I looked for a crystal among 14 crystals that contain calcium with a maximum zone-centre phonon frequency without LO shift of 405.1 cm⁻¹, give or take 20.0 cm⁻¹. Each candidate was calculated in turn with PBE in the unnamed plane-wave code.

The table below gives the bulk modulus of each candidate, taken from earlier calculations.

```
candidate   structure  bulk modulus (GPa)
CaZrSi2          Amm2                  87
BaCaCd4Sb4       P2/m                  37
Ca3PbF8        P4/mmm                  74
CaZn3O4            Pm                 108
CaClF          P4/nmm                  46
CaLaBi2O6       Fm-3m                 112
CaSn2PbO6      P4/mmm                 147
Ca2BrCl3        P-6m2                  24
SrCaNCl           R3m                  52
CaNi3C          Pm-3m                 145
Ca4BiAsO         I4mm                  47
Ca3Al2GaSb       Imm2                  41
Ca4LiGaAs4         Cm                  42
CaLaTa2O6       Fm-3m                 190
```

Earlier results for crystals that contain calcium show that those with a higher bulk modulus mostly have a higher maximum zone-centre phonon frequency without LO shift. I used this to guide the choice.

For CaLaBi2O6, the first one I calculated, the maximum zone-centre phonon frequency without LO shift is 586.0 cm⁻¹.

Since the result is above the target, I picked SrCaNCl, with a lower bulk modulus of 52 GPa. Its result is 397.3 cm⁻¹.

That is close enough to 405.1 cm⁻¹, so the search ends with this crystal.